Selection of a crystal from crystals of two elements by its minimum direct gap

Target: a minimum direct gap of 1.51 eV, within 0.20 eV. Candidates: 12 crystals of two elements. Each is calculated in turn with r2SCAN in GPAW 26.7.0. The crystal structures had been relaxed with r2SCAN+D3(BJ) before these calculations.

The table lists the known mean atomic mass of each candidate.

```
candidate	structure	mean atomic mass (u)
BaS2	I4/mmm	67.2
CrO3	Ama2	25.0
InTe	C2/m	121.2
SnSe2	R-3m	92.2
HCl	I4mm	18.2
SbF5	P6_3/mmc	36.1
ZrSe2	CdI2 type	83.1
SiH	P-3m1	14.5
MnS2	P-1	39.7
AsS	C2/c	53.5
ZnSe	zinc blende	72.2
GaS	P6_3/mmc	50.9
```

Earlier results for crystals of two elements show a trend. Those with a higher mean atomic mass mostly have a smaller minimum direct gap. This guides the choice of candidates.

The search starts with SnSe2. The calculated minimum direct gap is 0.83 eV.

The last result is too low. A crystal with a lower mean atomic mass is next. This is ZrSe2, with a mean atomic mass of 83.1 u. It gives 1.34 eV.

Its value meets the target of 1.51 eV within the tolerance. The search stops with this crystal.